There are 9 crystals that contain lithium to choose from, and the goal is a density of 7.53 g/cm³ within 0.20 g/cm³. Candidates are calculated in turn with PBE in CP2K.

For each candidate the mean atomic mass is already available, as listed here.

```json
[
  {"candidate": "LiTa2AgO6", "structure": "R3", "mean atomic mass (u)": 57.27},
  {"candidate": "LiZn2Ir", "structure": "Heusler", "mean atomic mass (u)": 82.48},
  {"candidate": "LiAg2Sn", "structure": "Heusler", "mean atomic mass (u)": 85.35},
  {"candidate": "Li4YTaO6", "structure": "C2", "mean atomic mass (u)": 32.80},
  {"candidate": "LiAg2Ge", "structure": "Heusler", "mean atomic mass (u)": 73.83},
  {"candidate": "LiInO", "structure": "P4/mmm", "mean atomic mass (u)": 45.92},
  {"candidate": "SrLiNb2O6", "structure": "Cmmm", "mean atomic mass (u)": 37.64},
  {"candidate": "Li5PS4Cl2", "structure": "Amm2", "mean atomic mass (u)": 22.07},
  {"candidate": "SrLiIn3P4", "structure": "P-43m", "mean atomic mass (u)": 62.55}
]
```

For crystals that contain lithium, earlier results link a higher mean atomic mass to a higher density in most cases. This is used to pick the next candidate. The search begins with LiInO, which gives 5.45 g/cm³. The result is below the target, so I moved to a crystal with a higher mean atomic mass, namely SrLiIn3P4 at 62.55 u. It gives 3.85 g/cm³. The result for SrLiIn3P4 moved away from the target, against the rule of thumb, so the mean atomic mass is not all that matters here. The search goes on. Since the value falls short, a candidate with a higher mean atomic mass comes next. That is LiAg2Sn (85.35 u), which gives 7.47 g/cm³. This is close enough to 7.53 g/cm³, and the search ends here after three runs.